# Going through crystals that contain tantalum for one with the wanted bulk modulus

Goal: find which of 8 crystals that contain tantalum has a bulk modulus of 337 GPa, within 5 GPa. We calculate the bulk modulus one candidate at a time with PBE in VASP 6.6.1.

Earlier calculations give the volume per atom for all candidates, collected in this table.

```
candidate           volume per atom (Å³)
TaCu (CsCl type)                    15.2
TaNb3 (Fm-3m)                       18.1
TaN (NiAs type)                     10.8
TaMo3 (Fm-3m)                       16.3
TaNb (P4/mmm)                       18.5
HfTaNb2C4 (Cmmm)                    11.5
Ta2Nb2CN3 (P4/mmm)                  10.9
TaCu2Ru (P4/mmm)                    14.0
```

For crystals that contain tantalum, past results show volume per atom and bulk modulus mostly moving in opposite directions: a larger volume per atom, a lower bulk modulus. That steers the search. The first run is TaCu, giving 187 GPa. That falls short. Trying a smaller volume per atom with TaN (10.8 Å³) gives 338 GPa. This is the crystal we were looking for, found after two runs.